The task: find the share of C replaced by Ge at which SiC (zinc blende) has a mean nearest-neighbour distance of 1.8609 Å, within 0.0300 Å. We use LDA in SIESTA 5.4.2 for each run. The calculations can be done at 0, 25, 50, 75 and 100 %. No other settings are available.

The first run, at 50 %, gives 2.0552 Å.

That is too high. One run does not tell us which way to go, so we try a second setting, 25 %. It gives 1.9849 Å.

The value moved toward the target, but not all the way. The next setting is 0 %, further on. There we get 1.8811 Å.

That is within the tolerance, so the search stops here.